## Tin-doped crystals: locating a target substitution energy

Calculations with PBE in VASP 6.6.1, done one candidate at a time, are used to find which of 11 tin-doped crystals has a substitution energy of 2.172 eV within 0.100 eV. Each candidate's distance to the site's neighbours, taken from earlier calculations, is shown in the following table.

```
candidate	crystal structure	defect	mean distance to neighbours (Å)
InCuTe2	I-42d	Sn-doped, cell of 32 atoms	2.9667
TiAlGa	I-4m2	Sn-doped, cell of 24 atoms	2.8637
GaIn2Te3	P-3m1	Sn-doped, cell of 24 atoms	3.1346
NaBiTe2	R-3m	Sn-doped, cell of 28 atoms	3.1181
AlGaPN	Pmm2	Sn-doped, cell of 32 atoms	2.3341
PdSbS	P2_13	Sn-doped, cell of 24 atoms	2.6567
GeSb4Te4	P-3m1	Sn-doped, cell of 36 atoms	3.1508
GaIn3As2P2	P-4m2	Sn-doped, cell of 32 atoms	2.6936
RuSi	CsCl type	Sn-doped, cell of 32 atoms	2.6415
SrHfSb2Te2	P4mm	Sn-doped, cell of 24 atoms	3.0717
ZrN	rock salt	Sn-doped, cell of 32 atoms	2.3451
```

Within tin-doped crystals, earlier results link a larger distance to the site's neighbours to a lower substitution energy in most cases, which guides the choice of candidates.

The first candidate is Sn-doped GeSb4Te4, with a substitution energy of -0.592 eV. With the result too low, Sn-doped GaIn3As2P2 is chosen for its smaller distance to the site's neighbours of 2.6936 Å. It returns 0.909 eV. Since the result falls short of the target, Sn-doped ZrN follows, its distance to the site's neighbours being smaller at 2.3451 Å. The result is 6.012 eV. Joining the two latest results by a straight line points to a distance to the site's neighbours of roughly 2.6073 Å. Sn-doped RuSi, with 2.6415 Å, is nearest among those left and yields 2.189 eV. This crystal matches the target of 2.172 eV and is the one that was looked for. The search ends after four runs.